Which of 13 crystals of three elements has a volume per atom of 30.0 Å³, within 0.8 Å³? The volume per atom is calculated for one candidate at a time with PBE in VASP 6.6.1. Known values of mean atomic mass for the candidates are listed in the following table.

```
candidate         structure  mean atomic mass (u)
Be3CdF               P4/mmm                 31.69
Bi2Te2O               P-3m1                137.83
GaBiSe4              P4/mmm                 99.10
Si2Bi2Se             P6/mmm                110.62
Al3Ga3N2             P4/mmm                 39.77
Al5InSb6              P-4m2                 81.69
Ga2SeS3                P3m1                 52.43
GaIn3As4               P3m1                 89.23
Sr3Sc4Ta              P-43m                 77.95
NbSiB3     cubic perovskite                 30.68
PrScO                  Fmm2                 67.29
Tb3YPb                 P4mm                154.58
Ga3InP4              I4/mmm                 55.99
```

Previous calculations on crystals of three elements show that a larger volume per atom is mostly found together with a higher mean atomic mass. The next candidate is chosen with this in mind.

Calculation begins with Al3Ga3N2, which gives 19.5 Å³. Being too low, the last result points to a higher mean atomic mass. GaBiSe4, with 99.10 u, is calculated next and gives 30.2 Å³. With this result inside the tolerance, the crystal is identified and the search stops.